So here's the problem: of 9 films with (010) faces, which one has an electron affinity of 4.32 eV, to within 0.03 eV? We'll compute the electron affinity one candidate at a time, with PBEsol in VASP. So before starting, here is the band gap of each candidate, as found in earlier calculations.

| candidate | crystal structure | film | band gap (eV) |
|---|---|---|---|
| Al4SbAs3(010) | Cm | 4.1 Å | 1.7 |
| ZnCd2Te3(010) | Imm2 | 20.2 Å | 1.1 |
| Al3In2As4P(010) | Imm2 | 4.1 Å | 1.6 |
| GeSnTe2(010) | Cm | 6.4 Å | 0.3 |
| HfSnS4(010) | Pc | 18.9 Å | 0.5 |
| ZrHfO4(010) | P2_1/c | 9.7 Å | 4.1 |
| Ga2Se3(010) | Cc | 5.8 Å | 1.4 |
| Au2S3(010) | Fdd2 | 3.5 Å | 1.5 |
| Sc2S3(010) | C2/m | 21.9 Å | 0.9 |

For films with (010) faces, the band gap and the electron affinity have mostly moved in opposite directions in earlier results: a larger band gap, a smaller electron affinity. That tells us where to look next.

For the first run we take ZnCd2Te3(010) and get 4.04 eV. Since that's too low, we look for a smaller band gap. For HfSnS4(010) the band gap is 0.5 eV, and the result is 5.48 eV. A linear estimate from the last two results points to a band gap of roughly 1.0 eV. So we take Sc2S3(010), whose band gap is 0.9 eV, and get 4.44 eV. Think of it as an interval on the number line, from 0.9 eV to 1.1 eV. That's where the band gap ought to be, given the results and the rule behind the search. Every untried candidate lies outside it. The nearest point we actually reached is Sc2S3(010), at 4.44 eV, so the search ends there.